The question was at which share of In replaced by Ga the transverse speed of sound of InAs (zinc blende) came to 2.306 km/s, within 0.020 km/s. This was answered by PET-OMAD-S calculations in UPET. We could run the calculations at 0, 25, 50, 75 and 100 %, and at no other settings.

First run at 75 %: 2.460 km/s. Too high. With only one point the direction was not known, so a second run followed at 100 %, giving 2.663 km/s.

The last two results, joined by a straight line, put the target near 56 %. The next run was at 50 %, the closest available, and gave 2.306 km/s. The search ended here, since the result was inside the tolerance. Total: three runs.